Tuning the density of Rb2PtI6 (Fm-3m) by biaxial strain in the (001) plane

The task is to find the biaxial strain in the (001) plane at which Rb2PtI6 (Fm-3m) has a density of 5.26 g/cm³, within 0.01 g/cm³. The runs use r2SCAN in VASP. Runs can be made only at -3, -1.5, 0, +1.5 and +3 %. Settings in between cannot be run.

A first calculation at 0 % yields 5.09 g/cm³.

Because stretching a crystal usually lowers its density and the current value is too low, the next setting to try is −1.5 %. This yields 5.16 g/cm³.

Draw a straight line through the last two results. It meets the target at roughly −3.6 %. Next run: −3 %, giving 5.25 g/cm³.

This lies within the tolerance. The search ends.